Which biaxial strain in the (001) plane gives the mean nearest-neighbour distance we want for CoNiSi4 (C2/m)

For CoNiSi4 (C2/m) we search for the biaxial strain in the (001) plane that gives a mean nearest-neighbour distance of 2.2732 Å within 0.0010 Å. Each run is a PBEsol calculation in VASP. Calculations can be done at -2.4, -1.6, -0.8 and 0 %, and at no other setting.

At -0.8 % the result is 2.2878 Å.

The value so far is too high. Since stretching a crystal usually moves its atoms apart, the next setting to try is -1.6 %, which gives 2.2809 Å.

From the last two runs, a straight line predicts the target at roughly -2.49 %. The nearest setting on offer is -2.4 %. It yields 2.2728 Å.

The result lies within the tolerance, and we stop the search at this point.